**Worked example: which biaxial strain in the (0001) plane yields the wanted volume per atom for Cr2Se3 (R-3)**

Our target is a volume per atom of 19.33 Å³ for Cr2Se3 (R-3), with a tolerance of 0.03 Å³. The quantity to vary is the biaxial strain in the (0001) plane. Calculations are done with PBEsol in GPAW 26.7.0. The allowed settings are -3, -2, -1 and 0 %, and no others.

At −2 %, the calculation gives 18.89 Å³. Physics helps here: stretching a crystal usually gives it more volume. The current value is too low. So we move to −1 %. Its result is 19.10 Å³.

The linear estimate is +0.1 %. Of the available settings, 0 % is nearest. It yields 19.32 Å³. This lies within the tolerance, so we are done.

Here are all the runs in a single table. The rows follow the sequence of the work.

```
strain (%)  volume per atom (Å³)
−2                         18.89
−1                         19.10
0                          19.32
```